Cu3AuSn4 (P-3m1): transverse strain against strain along [11-20] under uniaxial stress

Target: transverse strain of Cu3AuSn4 (P-3m1) at -0.38 % ± 0.04 %. Variable: strain along [11-20] under uniaxial stress. Method PET-MAD-S 1.6, program UPET. Runs are available only at -1, -0.5, +0.5 and +1 %.

Start at -0.5 %. Result: 0.18 %.
+1 % was chosen next because a crystal that is stretched in one direction usually shrinks across it and the value so far is too high. It gives -0.38 %.
That meets the tolerance. No further runs needed.